Using the unnamed code at the PBE+D3(BJ) level, we search for the share of Te replaced by Se at which BiSb3Te5S (Cm) attains a formation energy of -0.13 eV/atom, to within 0.01 eV/atom. No settings other than 0, 40, 60, 80 and 100 % were included in the calculations.

The search begins at 80 %, where the value is -0.25 eV/atom. As the result lies below the target and the direction of change is not yet known, a second calculation is carried out at 100 %. It gives -0.28 eV/atom.

A linear estimate based on the last two runs places the target near 0 %. The closest setting available is 0 %, which yields -0.12 eV/atom. The target is reproduced within the tolerance, and the search terminates at this point.

A chronological summary of all runs discussed above is provided in the table that follows.

```
share replaced (%),formation energy (eV/atom)
80,-0.25
100,-0.28
0,-0.12
```